The pressure at which SiCO4 (Cmmm) reaches a target lattice parameter a

At which pressure does the lattice parameter a of SiCO4 (Cmmm) come to 5.875 Å? We accept results within 0.010 Å. The calculations use PBE+D3(BJ) in Quantum ESPRESSO 7.5. Only the following settings are possible for the runs: 0, 2, 4 and 8 GPa.

The first result, at 2 GPa, is 6.027 Å. It is known that pressure usually shortens the lattice parameters. The current value is too high, so the next setting was 4 GPa. This run gave 5.964 Å.

A linear estimate from the last two runs gives about 6.8 GPa. The closest setting we have is 8 GPa. The run there gives 5.870 Å. This is within the tolerance, and the search is finished.